The question is this. At what strain along [100] under uniaxial stress does the volume per atom of Hf2Ta3WC6 (C2) reach 11.404 Å³, within 0.010 Å³? We answer it with PBE calculations in GPAW 26.7.0. Runs are only possible at -2, -1, 0, +1 and +2 %.

To begin, we take 0 %. This yields 11.470 Å³. So far the value is too high. Since stretching a crystal usually gives it more volume, the search moves to -2 %. The result is 11.354 Å³. A linear estimate from the last two points puts the target near -1.1 %. We run at -1 %, the closest setting on offer, and get 11.411 Å³. The result falls within the tolerance. No further runs are needed.